Calculations with SevenNet-0+D3(BJ), run in SevenNet 0.13.0, are used here to find which of 11 crystals that contain tellurium has a maximum zone-centre phonon frequency without LO shift of 268.66 cm⁻¹, within a tolerance of 10.00 cm⁻¹, testing one candidate at a time. The table below gives the mean nearest-neighbour distance for each candidate, taken from earlier calculations.

| candidate | structure | mean nearest-neighbour distance (Å) |
|---|---|---|
| InTe | P6_3/mmc | 2.827 |
| Mg4TeSe3 | P3m1 | 2.589 |
| Ga2TeSe | R3m | 2.497 |
| Zn5Pb2Te6S | R3m | 2.665 |
| ScBi2SbTe4Se2 | Pm | 2.888 |
| Sb4Te5Se | Cm | 2.974 |
| Al4TeSeS2 | P3m1 | 2.428 |
| Sb2Te3 | Pnma | 2.937 |
| Na4SrTe2F2 | P4/mmm | 2.615 |
| Ga4TeSeS2 | P3m1 | 2.438 |
| K3NaTe2O8 | P-3m1 | 2.052 |

Previous results for crystals that contain tellurium point to a pattern. Those with a larger mean nearest-neighbour distance tend to have a lower maximum zone-centre phonon frequency without LO shift, and this pattern steers the search. We start with K3NaTe2O8. Its maximum zone-centre phonon frequency without LO shift is 823.64 cm⁻¹. To bring the value down toward the target, we take InTe, with a larger mean nearest-neighbour distance of 2.827 Å. Its result is 206.25 cm⁻¹. Following a straight line through the latest pair of results gives a mean nearest-neighbour distance of about 2.749 Å. At 2.665 Å, Zn5Pb2Te6S is the closest candidate left, and it gives 263.91 cm⁻¹. That result lies within the tolerance, which makes this crystal the one being sought. The search ends after three runs.